## Locating, among crystals that contain magnesium, a crystal of given band gap

Among 13 crystals that contain magnesium, I looked for one with a band gap of 1.681 eV within 0.090 eV, calculating the band gap with LDA (VWN) in FLEUR for one candidate at a time. The crystal structures were relaxed beforehand with PBEsol. The following table lists the mean atomic mass, already known for every candidate.

| candidate | mean atomic mass (u) |
|---|---|
| MgHgF3 (cubic perovskite) | 56.38 |
| MgPb (Pmma) | 115.75 |
| MgHg2SeS2 (P3m1) | 94.76 |
| MgZn2Se3 (I-4m2) | 65.33 |
| MgZn2Cd3S6 (P3m1) | 57.05 |
| Mg2C (antifluorite) | 20.21 |
| MgSiN2 (P3m1) | 20.10 |
| MgCdTe2 (P-4m2) | 97.98 |
| Mg3Bi2 (P-3m1) | 98.17 |
| Mg3SO2 (P-3m1) | 22.83 |
| LiMgF3 (cubic perovskite) | 17.65 |
| MgZn3S4 (P3m1) | 43.59 |
| MgCu2 (P6/mmm) | 50.47 |

For crystals that contain magnesium, previous results indicate that the band gap is mostly smaller when the mean atomic mass is higher. This guided my selection.

The first candidate was LiMgF3, for which I obtained a band gap of 5.758 eV. The value exceeds the target. I therefore chose a candidate with a higher mean atomic mass, namely Mg3Bi2 (98.17 u), and obtained 0.000 eV. A linear estimate from the last two results places the target near a mean atomic mass of 74.66 u. The nearest remaining candidate is MgZn2Se3, with 65.33 u, which gave 1.445 eV. Drawing a straight line through the two most recent points, I expect the target at a mean atomic mass of roughly 59.97 u. I therefore calculated MgZn2Cd3S6, whose mean atomic mass of 57.05 u is the closest left, and obtained 1.243 eV. For MgZn2Cd3S6 the value moved away from the target rather than toward it. The mean atomic mass therefore does not account for everything, but I kept using it as a guide. With the result too low, I selected MgCu2, which has a lower mean atomic mass of 50.47 u. It yielded 0.000 eV. The result for MgCu2 moved away from the target, contrary to the rule of thumb, so the mean atomic mass is evidently not all that matters. I continued the search nonetheless. With the result too low, I selected MgSiN2, which has a lower mean atomic mass of 20.10 u. It yielded 1.663 eV. The crystal thus meets the criterion, and the search was complete after six runs.